# Search over strain along [001] under uniaxial stress for a chosen volume per atom of InTlBrCl (P4mm)

Runs with PET-OMat-S in UPET are used to find the strain along [001] under uniaxial stress at which InTlBrCl (P4mm) reaches a volume per atom of 32.2 Å³. A deviation of up to 0.1 Å³ is accepted. Calculations are available only at -1, 0, +1 and +2 %.

The first run is at -1 %. It gives 31.4 Å³.

A result that is too low calls for a change of setting. The change is chosen because stretching a crystal usually gives it more volume. +1 % is taken next. It yields 31.9 Å³.

A linear estimate from the last two runs puts the target near +2.2 %. The closest setting that can be used is +2 %. The run there gives 32.2 Å³.

This value is close enough to the target. The search is complete.